### Search among crystals of three elements for a target density

Goal: among 14 crystals of three elements, a crystal with a density of 8.234 g/cm³ (within 0.300 g/cm³). Each candidate was run singly with PBE in the unnamed code.

Before the runs, the mean atomic mass of all candidates was available, as follows.

```
candidate  structure  mean atomic mass (u)
NiPdSi         P-62m                 64.40
Ga2SbAs       Pmc2_1                 84.03
BeHgS2        P4/mmm                 68.43
Ga3AlAs4       P-43m                 66.98
ScInN2        P4/nmm                 46.95
Pt8SiGe3      P4/mmm                150.55
Al2GaSb3        Imm2                 81.49
Bi2SeO2       I4/mmm                105.79
LiHgSi12      P6/mmm                 38.90
Ni3Sn2Sb2       C2/m                 93.86
Sc5In2N7        C2/m                 39.46
ZrSiC2        P6_3mc                 35.83
TiVW2           P2/m                116.62
Al3InN4         P3m1                 31.47
```

For crystals of three elements, earlier results showed mean atomic mass and density rising together: where the mean atomic mass was higher, the density was mostly higher as well. The candidates were chosen accordingly. A first calculation on Ga2SbAs gave a density of 5.215 g/cm³. The last result was below the target. Next was TiVW2, chosen for its higher mean atomic mass of 116.62 u, and it gave 12.495 g/cm³. A straight line through the last two results put the target at a mean atomic mass of about 97.55 u. Of those left, Ni3Sn2Sb2 came nearest (93.86 u) and gave 8.340 g/cm³. Its result lay within the tolerance, so this was the crystal looked for. The search ended after three runs.